We are given 13 crystals that contain platinum and need one with a Fermi velocity of 3.33 ×10⁵ m/s, to within 0.20 ×10⁵ m/s. Candidates are calculated one by one using PBE in SIESTA 5.4.2. Before starting, we collect the volume per atom of each candidate from earlier calculations in a table.

| candidate | volume per atom (Å³) |
|---|---|
| AlCuPt (half-Heusler) | 16.99 |
| SrPtSb (P-6m2) | 27.46 |
| Ni2CuPt (P-6m2) | 12.66 |
| ZnPtGe2 (P-3m1) | 18.78 |
| VPt3 (I4/mmm) | 14.96 |
| PtSn2 (fluorite) | 23.86 |
| YPt3 (Cu3Au type) | 17.55 |
| PtSb (NiAs type) | 21.69 |
| PtGe (NiAs type) | 17.83 |
| Pt2Ru (Immm) | 14.96 |
| LiPt (WC type) | 13.94 |
| Al2Pt (P4/mmm) | 18.10 |
| NiPtRhRu (Pmmm) | 13.72 |

To guide the choice, we use a trend from earlier results for crystals that contain platinum: those with a larger volume per atom mostly have a higher Fermi velocity.

To start, we take Al2Pt, which gives 8.13 ×10⁵ m/s. To bring the result down, the search picks a crystal with a smaller volume per atom: Ni2CuPt (12.66 Å³). It gives 2.45 ×10⁵ m/s. Next, a linear estimate gives a volume per atom of about 13.50 Å³, and NiPtRhRu, with 13.72 Å³, is the closest candidate left. It gives 2.83 ×10⁵ m/s. As the value falls short of the target, the next candidate should have a larger volume per atom. This is VPt3, at 14.96 Å³, which gives 3.21 ×10⁵ m/s. Since this crystal meets the target, the search is complete after four runs.